Calculations with PBE in VASP locate the share of In replaced by Ga that brings the mean nearest-neighbour distance of Al2In3Sb5 (Imm2) to 2.7509 Å, within 0.0030 Å. Results are available solely for 0, 33.3, 66.7 and 100 %.

Initially, at 100 %, the value is 2.6920 Å. With the first run at the end of the range already too low, the remaining candidates lie on one side. Of these, 33.3 % comes next and gives 2.7291 Å. Continuing in the same direction to 0 % gives 2.7514 Å. This is within the tolerance of the target, and the search ends.